Calculations with AM05, run in SIESTA 5.4.2, are used to find the biaxial strain in the (0001) plane at which ZnS (P6_3mc) has an in-plane stress of -2.097 GPa to within 0.200 GPa. Calculations are restricted to -1.6, -0.8, +0.8 and +1.6 %, with no values in between.

At -0.8 %, the first result is -1.487 GPa.

-1.6 % is chosen next because the value is too high and more stretching needs more tensile stress. It gives -2.668 GPa.

The search ends without a match. The target of -2.097 GPa falls between the results for neighbouring settings -1.6 % and -0.8 %, yet both miss the tolerance. -1.6 % comes closest, with -2.668 GPa, and linear interpolation puts the target near -1.21 %.